# On the biaxial strain in the plane normal to [111] needed for a given pressure in Cu (fcc)

To find the biaxial strain in the plane normal to [111] that brings the pressure of Cu (fcc) to -0.9 GPa within 0.2 GPa, runs with r2SCAN in the unnamed code are made at several settings. Runs could be performed at +0.42, +1.25, +1.67 and +2.5 % and at no other settings.

The first run, at +2.5 %, gives -4.4 GPa. The value so far was too low. Since stretching a crystal lowers the pressure in it, the next run moved to +1.67 %, which gave -3.1 GPa. A straight line through the last two runs reaches the target at about +0.27 %. The nearest available setting is +0.42 %, which gives -0.9 GPa. The result falls within the tolerance, which concluded the search.